## Setting the biaxial strain in the (001) plane to get the target in-plane stress for HfTiPb2O6 (Pmm2)

I wanted to find the biaxial strain in the (001) plane at which HfTiPb2O6 (Pmm2) has an in-plane stress of -2.13 GPa (tolerance 0.30 GPa), so I ran GPAW with PBE at several settings. Runs are possible only at -1.6, -0.8, +0.8 and +1.6 %.

I began with +0.8 %, which gave 1.52 GPa. The last result was too high, and since more stretching needs more tensile stress, -1.6 % was the sensible next setting. That run gave -1.98 GPa. That falls within the tolerance, so I did not need further runs. It took two runs in all.